Looking for the biaxial strain in the (001) plane that gives ZrNbO4 (P-4m2) a density of 5.89 g/cm³ (within 0.02 g/cm³). Using PBE in CP2K. Settings are limited to -2.4, -1.2, 0, +1.2 and +2.4 %. Other values cannot be run.

First calculation at +1.2 % gives 6.00 g/cm³. Value too high at this point. Stretching a crystal usually lowers its density, so we try +2.4 % next. The run gives 5.90 g/cm³. The result is within the tolerance. The search is finished after two runs.